Which of 9 crystals of space group Cmmm has a Fermi velocity of 4.2 ×10⁵ m/s, within 0.1 ×10⁵ m/s? Runs with TPSS in VASP test one candidate at a time.

Earlier calculations give the volume per atom of each candidate. The table lists them.

```
candidate,volume per atom (Å³)
AgRe,15.838
TaAg,17.400
TiSi,14.226
CuIr,13.453
CoCu,11.206
AgMo,16.041
HfSi,17.158
NbSi,15.750
AgW,16.478
```

For crystals of space group Cmmm, earlier results link volume per atom and Fermi velocity. A larger volume per atom mostly comes with a higher Fermi velocity. The choice below follows this. The search starts with AgW. Result: 5.6 ×10⁵ m/s. Above the target. Next candidate: CuIr, with a smaller volume per atom of 13.453 Å³. Result: 4.2 ×10⁵ m/s. The result is within the tolerance. This crystal is the answer. The search took two runs.